Our task is to find, among 11 crystals of four elements, a crystal whose effective electron mass is 0.227 mₑ, within 0.030 mₑ. We use r2SCAN in VASP and calculate one candidate after another.

From earlier calculations we already know the band gap of each candidate. Here they are:

| candidate | band gap (eV) |
|---|---|
| Al3GaPN3 (Cm) | 0.75 |
| ZrSnPb2O6 (I4/m) | 2.79 |
| RbLiSO (P3m1) | 1.06 |
| Al5Ga3P4N4 (P1) | 0.69 |
| La3In4BiO12 (Pm) | 3.46 |
| HfSi2PbO8 (Imm2) | 1.97 |
| YScSi2O7 (C2) | 5.29 |
| HfSi2SnO8 (Cmmm) | 3.65 |
| Cd2Pb3Te2Se3 (C2/m) | 0.48 |
| Ba2ZrHfS6 (P2_1/c) | 1.45 |
| Li6AsPO8 (P23) | 5.39 |

To choose well, we use what earlier results show for crystals of four elements, namely that a larger band gap mostly comes with a larger effective electron mass.

Our first candidate, La3In4BiO12, gives 1.097 mₑ. Too high. So we look for a smaller band gap and choose Cd2Pb3Te2Se3, at 0.48 eV. Its result is 0.198 mₑ. This is the one we were after, with the target of 0.227 mₑ met, and the search ends after two runs.